Finding the right thickness of a film with (10-10) faces for the band gap of LiIO3 (P6_3)

In this part we want to find the thickness of a film with (10-10) faces at which the band gap of LiIO3 (P6_3) reaches 4.26 eV, within 0.05 eV. To answer this we ran calculations with SCAN in VASP. All crystal structures come from an earlier relaxation with PBEsol. Our choice was restricted to the settings we could actually run, which were 4.7, 9.4, 14 and 18.7 Å.

The first run, at 4.7 Å, gives 4.80 eV.

The value from the first run, at the extreme setting, was too high. With only one direction left to go, we moved on to 14 Å. This run gave 3.95 eV.

The target lies between the results at 4.7 Å and 14 Å, so we tried 9.4 Å, which lies between them. It gives 4.23 eV.

This meets the target: at 9.4 Å, the value is 4.23 eV, which is close enough to 4.26 eV. We needed three runs in total.